**Strain along [0001] under uniaxial stress required for a given density of NaTi2BiO6 (R3)**

For NaTi2BiO6 (R3), the strain along [0001] under uniaxial stress is varied until the calculated density equals 5.94 g/cm³ within 0.01 g/cm³. All runs use PET-MAD-S 1.6 in UPET 0.3.1. Calculations are available only at the following settings: -0.8, 0, +0.8 and +1.6 %.

The starting point is 0 %. The result there is 5.98 g/cm³.

At this stage the result is too high. It is known that stretching a crystal usually lowers its density. The search therefore moves to +1.6 %, where the value is 5.92 g/cm³.

Drawing a straight line through the two most recent results gives an estimate of about +1.07 %. At +0.8 %, the nearest setting available, the value is 5.95 g/cm³.

The result agrees with the target of 5.94 g/cm³ within the tolerance, so no further runs are needed.

The following table records all runs described above, in chronological order.

<table>
<tr><th>strain (%)</th><th>density (g/cm³)</th></tr>
<tr><td>0</td><td>5.98</td></tr>
<tr><td>1.6</td><td>5.92</td></tr>
<tr><td>0.8</td><td>5.95</td></tr>
</table>